Using GPAW with r2SCAN, 8 films with (11-20) faces that contain selenium are screened one at a time for an electron affinity of 3.50 eV, within 0.04 eV.

From earlier calculations, the band gap of each candidate is:

| candidate | crystal structure | film | band gap (eV) |
|---|---|---|---|
| Cd2SeS(11-20) | P3m1 | 6.3 Å | 2.254 |
| ZnHgSeS(11-20) | R3m | 6.0 Å | 1.763 |
| MgHgTeSe(11-20) | R3m | 6.7 Å | 1.816 |
| GeSn2Te2Se(11-20) | P3m1 | 6.4 Å | 0.700 |
| Zn2BeSe2S(11-20) | P3m1 | 9.5 Å | 2.812 |
| MgZnSeS(11-20) | R3m | 6.0 Å | 3.054 |
| ZnHgTeSe(11-20) | P3m1 | 8.6 Å | 1.466 |
| MgPbSeS(11-20) | P-6m2 | 9.9 Å | 1.383 |

Within films with (11-20) faces that contain selenium, the band gap and the electron affinity have tended to move in opposite directions: those with a larger band gap mostly have a smaller electron affinity. This informs the choice.

1. A first calculation for Cd2SeS(11-20) returns 3.93 eV.
2. With the result too high, the search moves to MgZnSeS(11-20), whose band gap is 3.054 eV, a larger value. It yields 3.16 eV.
3. Linear estimate from the last two results: a band gap of about 2.701 eV. The closest candidate left is Zn2BeSe2S(11-20), at 2.812 eV, which yields 3.22 eV.

After three runs, the search ends without a candidate. The guiding rule and the data collected place the required band gap between 2.254 eV and 2.812 eV, and no remaining untried candidate lies there. Closest result: Zn2BeSe2S(11-20), with 3.22 eV.